To settle which biaxial strain in the (11-20) plane yields a volume per atom of 9.148 Å³ for MgTiB2O6 (R-3), within 0.020 Å³, a series of PBE calculations was run in VASP. Runs are available at -1.6, -0.8, 0, +0.8 and +1.6 % and at no other settings.

The search begins at 0 %, where the result is 9.381 Å³. It is known that stretching a crystal usually gives it more volume. Since the value found so far is too high, the search shifts accordingly to -0.8 %, where the result is 9.270 Å³. A straight line through the last two runs reaches the target at about -1.68 %. The nearest available setting is -1.6 %, which gives 9.159 Å³. The result of 9.159 Å³ at -1.6 % lies within the tolerance, so the search stops here.